We look for the share of Sn replaced by Si that brings the lattice parameter c of Sn (I4_1/amd) to 3.14 Å within 0.03 Å, using PET-OMAD-S in UPET. Only 0, 25, 62.5, 75 and 100 % are available as settings for the runs.

We begin with 100 %. The result is 2.64 Å. Since the first run sits at the end of the range and falls short, the next step goes the only way left. We try 62.5 % and obtain 2.94 Å. Through the last two results, a straight line hits the target near 37 %. At 25 %, the nearest setting we can use, we get 3.06 Å. We continue in the same direction to 0 % and get 3.15 Å. That is close enough to the target 3.14 Å, and the search ends. It takes four runs in total.